Among 9 crystals of four elements, we looked for one with a minimum direct gap of 1.33 eV, within 0.03 eV. The minimum direct gap was calculated with MS2 in GPAW 26.7.0, candidate by candidate. We did not relax the structures here. That had been done earlier with r2SCAN+D3(BJ).

The mean atomic mass did not need calculating. It was known for all candidates, as follows.

```
candidate	structure	mean atomic mass (u)
Ga3InSe3S	P3m1	74.12
ZrHfSn2S8	Pm	63.63
Ga2In2TeSe3	P3m1	91.70
TiSn2Se5S	P3m1	79.13
ZrPtSe2S2	Pm	84.73
Ga7InSe7S	P3m1	74.23
W2MoSnS8	P3m1	69.90
WMoSe3S	P2_1/m	91.46
Ga4TeSeS2	Cm	68.70
```

Among crystals of four elements, a higher mean atomic mass had mostly gone with a smaller minimum direct gap in earlier results. We used this to choose. ZrPtSe2S2 was calculated first. The minimum direct gap was 0.95 eV. Below the target. A crystal with a lower mean atomic mass was needed. We took Ga7InSe7S (74.23 u), which gave 1.32 eV. This was the crystal we were looking for. The search stopped.